Zn2SeS (R3m): pressure needed for a given mean nearest-neighbour distance

Looking for the pressure that gives Zn2SeS (R3m) a mean nearest-neighbour distance of 2.368 Å (within 0.001 Å). Using PBE in SIESTA 5.4.2. The available settings are 0, 1, 2 and 3 GPa. Nothing in between can be run.

At 0 GPa the value is 2.381 Å. The result is too high. From physics, pressure usually brings the atoms closer together. So the search goes to 1 GPa. It gives 2.368 Å. Close enough to 2.368 Å. Search done after two runs.